For H4C8N (P-1), the lattice parameter a is to be brought to 3.764 Å, within 0.009 Å, by choosing the pressure. Calculations with rVV10 in the unnamed code at different settings settle the question. Calculations are available only at 0, 0.5, 1, 1.5 and 2 GPa, so the answer has to be chosen from among these settings.

The first run, at 1 GPa, gives 3.654 Å.

The result up to now is too low. It is known that pressure usually shortens the lattice parameters, so the setting should be changed in that sense, and we therefore try 0 GPa, obtaining 3.762 Å.

The result agrees with 3.764 Å to within the tolerance, and no further runs are needed.